At which pressure does the band gap of GaAlN2 (P4/mmm) come to 1.16 eV, within 0.02 eV? We run optB88-vdW calculations in CP2K 2026.2 to find out. All structures have already been relaxed with PBEsol, and we use them as they are. We restrict the search to 0, 5, 10 and 20 GPa, since the setup allows runs at these settings only.

At 0 GPa, the first calculation yields 0.90 eV.

Because the first run starts at the end of the available range and falls short of the target, the search continues only on the remaining side. Setting 10 GPa follows and yields 1.15 eV. The value is close enough to 1.16 eV, so no further runs follow.